# Which of the crystals of three elements came closest to the wanted density of states near the Fermi level

In this example we had 8 crystals of three elements and wanted to find one with a density of states near the Fermi level of 0.43 states/eV per atom, within 0.01 states/eV per atom. We calculated the density of states near the Fermi level with WC in SIESTA, one candidate at a time. We did not relax the structures in this step. They had already been relaxed with PBE+D3(BJ).

The mean atomic mass of each candidate was known beforehand and is listed below.

```
candidate  structure  mean atomic mass (u)
CoNiO4          R-3m                 30.27
VPtSe4          P2/m                 93.65
VPtTe4          P2/m                126.07
InB3N4          Pmm2                 25.41
VSnS4          P-6m2                 49.65
VWS4           P-6m2                 60.50
PtSnTe4        P-3m1                137.36
VPtS4           P2/m                 62.38
```

Among crystals of three elements, a higher mean atomic mass had mostly gone together with a higher density of states near the Fermi level in earlier results. This pattern helped us decide which candidate to try.

We began with VPtSe4 and obtained a density of states near the Fermi level of 0.53 states/eV per atom.

The result was above the target. We therefore picked VPtS4, with a lower mean atomic mass of 62.38 u, and got 0.43 states/eV per atom.

Since this matched the target of 0.43 states/eV per atom closely enough, we had found the crystal we wanted.